At which biaxial strain in the (100) plane does the volume per atom of W4Te3Se5 (Cm) come to 22.013 Å³, within 0.040 Å³? Calculations with PBE+D3(BJ) in the unnamed code are used to answer this. Calculations are available only at the following settings: -0.8, 0, +0.8 and +1.6 %.

The first run, at +0.8 %, gives 21.760 Å³. The next run uses +1.6 % and gives 22.036 Å³. This choice follows from the value so far being too low, since stretching a crystal usually gives it more volume.

As this falls within the tolerance, the search is complete. By interpolation, the value would be exactly 22.013 Å³ at about +1.533 %.